**Search over biaxial strain in the (001) plane for a chosen mean nearest-neighbour distance of MgZn3Te4 (Amm2)**

PBE+D3(BJ) calculations in CP2K 2026.2 are used to find the biaxial strain in the (001) plane at which MgZn3Te4 (Amm2) has a mean nearest-neighbour distance of 2.6679 Å, to within 0.0007 Å. Calculations can be done at -0.75, 0, +0.75 and +1.5 % only.

Run 1 at −0.75 % yields 2.6544 Å.

The value so far is too low. Since stretching a crystal usually moves its atoms apart, the next setting is +0.75 %, which gives 2.6655 Å.

Still short of the target. Going further, to +1.5 %, gives 2.6679 Å.

That lies close enough to the target of 2.6679 Å, and the search stops here after three runs.